We want to find the thickness of a film with (0001) faces at which Fe2Ni (CdI2 type) has a maximum atomic spin moment of 2.954 μB, to within 0.002 μB, using PBEsol calculations in Quantum ESPRESSO 7.5. Calculations are available only at the following settings: 4.8, 7.2, 9.7 and 12.1 Å.

The search opens with a run at 7.2 Å, which gives 2.947 μB. Being below the target, this result calls for a second run to find the trend. At 4.8 Å we obtain 2.865 μB.

Going in the opposite direction, to 9.7 Å, gives 2.953 μB, since the last step had led away from the target. That is close enough to the target of 2.954 μB, and the search stops.